**Screening of crystals that contain beryllium for a target effective hole mass**

I wanted to find out which of 10 crystals that contain beryllium had an effective hole mass of 0.302 mₑ, within 0.030 mₑ. The candidates were calculated one at a time with LDA in VASP. The following table gives the band gap of the candidates, which had been calculated earlier.

```
candidate    structure  band gap (eV)
BeTeO4             I-4          2.608
Be3CdSe3S          R3m          2.471
BeCd2Se3            Cc          1.252
Be4CdTe5         I-4m2          1.577
Be2SiSnN4         Aem2          2.598
Zn3Be2Te4Se       Imm2          1.545
BeSe         NiAs type          0.486
Be2SiSnN4         Ama2          2.343
MgZn3Be2Se6       P31m          2.071
Zn3BeCd4Te8         Pm          0.976
```

The choice was guided by earlier results for crystals that contain beryllium, in which a larger band gap was mostly found together with a larger effective hole mass.

I started with MgZn3Be2Se6, which gave 0.364 mₑ.

The value was too high. The next candidate therefore had a smaller band gap: Be4CdTe5, with 1.577 eV, which gave 0.307 mₑ.

This matched the target of 0.302 mₑ, and the search was stopped.